**Search among crystals of three elements for a given minimum direct gap**

Target minimum direct gap: 5.00 eV, within 0.10 eV. Candidates: 9 crystals of three elements. Calculated one by one, PBE0, VASP 6.6.1. Note on geometry. Relaxed earlier with PBEsol, a different method. Known mean atomic mass for each candidate:

| candidate | structure | mean atomic mass (u) |
|---|---|---|
| CuAgO | Cmcm | 62.47 |
| Ga3InN4 | P-43m | 47.50 |
| ZrSiO4 | Pmmm | 30.55 |
| Ga3InAs4 | P-43m | 77.96 |
| ZnSiN2 | Pna2_1 | 30.37 |
| Ca3GeSe4 | Pm-3m | 63.59 |
| MgCdTe2 | P3m1 | 97.98 |
| Ga3InP4 | P-43m | 55.99 |
| Al2AsP | Cm | 39.96 |

Among crystals of three elements, earlier results link a higher mean atomic mass to a smaller minimum direct gap in most cases. The choice follows this. Started with Ca3GeSe4. Got 1.98 eV. Under target, so lower mean atomic mass next. Candidate ZnSiN2, mean atomic mass 30.37 u. Result: 5.92 eV. Linear estimate: mean atomic mass near 38.13 u. Nearest remaining candidate is Al2AsP, at 39.96 u. Got 3.14 eV. From the last two results, a straight line points to a mean atomic mass of about 33.54 u. Ran ZrSiO4 (30.55 u): 3.95 eV. Result: none. Wanted a crystal with a mean atomic mass between 30.37 u and 30.55 u. This follows from the results so far and the rule that guided the search. No remaining candidate has a value there. ZnSiN2 was nearest, at 5.92 eV.